The maximum zone-centre phonon frequency without LO shift of LiInO2 (I4_1/amd) is to be brought to 566 cm⁻¹, within 4 cm⁻¹, by choosing the pressure. The calculations use Quantum ESPRESSO 7.5 with PBEsol. Calculations can be done at 0, 5, 10 and 20 GPa and at no other setting.

The search begins at 0 GPa, with a result of 530 cm⁻¹.

A value that is too low at the outermost setting leaves a single direction open. The search therefore continues with 10 GPa and obtains 565 cm⁻¹.

With this value the target of 566 cm⁻¹ is met, and no further run is needed.